### Screening crystals that contain vanadium for a given mean nearest-neighbour distance

The aim is to find which of 10 crystals that contain vanadium has a mean nearest-neighbour distance of 1.84 Å, to within 0.03 Å. The mean nearest-neighbour distance is calculated for one candidate at a time with PBE in CP2K.

For each candidate, the mean atomic mass is available in advance, as follows.

| candidate | mean atomic mass (u) |
|---|---|
| V2CoRhGe2 (Pmn2_1) | 68 |
| Nb2V4N3 (C2/m) | 48 |
| Li2NbVO6 (Amm2) | 25 |
| HfTaVC3 (C2/c) | 74 |
| TiVRu2 (Heusler) | 75 |
| Nb3V3Fe2 (R3m) | 68 |
| ZrTiVSi3 (Amm2) | 46 |
| V2GeSnH2 (Pmm2) | 49 |
| ZrTiTaV (Pmm2) | 93 |
| VIr (P4/mmm) | 122 |

Among crystals that contain vanadium, a higher mean atomic mass has mostly gone with a larger mean nearest-neighbour distance in earlier results. This trend is used to choose which candidate to try. Nb3V3Fe2 is taken first, and its mean nearest-neighbour distance is 2.59 Å. The result lies above the target. The next choice, Li2NbVO6, has a lower mean atomic mass of 25 u and gives 1.84 Å. The result is within tolerance of the target, which identifies this as the crystal sought.